## Searching crystals that contain magnesium for a target shear modulus

Among 12 crystals that contain magnesium, which reaches a shear modulus of 16.2 GPa to within 4.0 GPa? Calculations with the unnamed code at the PBEsol level, one crystal at a time, decide it.

The table lists the formation energy of each candidate, taken from earlier calculations.

| candidate | formation energy (eV/atom) |
|---|---|
| MgZn3O4 (P4/mmm) | -1.713 |
| MgVS2 (C2/m) | -1.082 |
| MgZrAl2O6 (P4/mmm) | -2.750 |
| Mg3ZnSi2O8 (R-3m) | -2.628 |
| MgZnCuO3 (P3m1) | -1.475 |
| MgTiTa2O8 (P2) | -2.969 |
| Ca2Mg4Te3S3 (C2/m) | -1.321 |
| MgVSe2 (C2/m) | -0.809 |
| Mg2VGaP4 (I-4) | -0.276 |
| MgO (wurtzite) | -2.653 |
| MgGa2Te3Se (P1) | -0.511 |
| MgZr2IN3 (P4/mmm) | -1.346 |

Following earlier results for crystals that contain magnesium, in which a higher formation energy mostly came with a lower shear modulus, the choice is made accordingly. For Mg3ZnSi2O8, the first candidate, the result is 107.6 GPa. Above the target, hence MgGa2Te3Se next, whose formation energy of -0.511 eV/atom is higher. Result: 16.1 GPa. That matches 16.2 GPa within tolerance, and this crystal is the one looked for, found after two runs.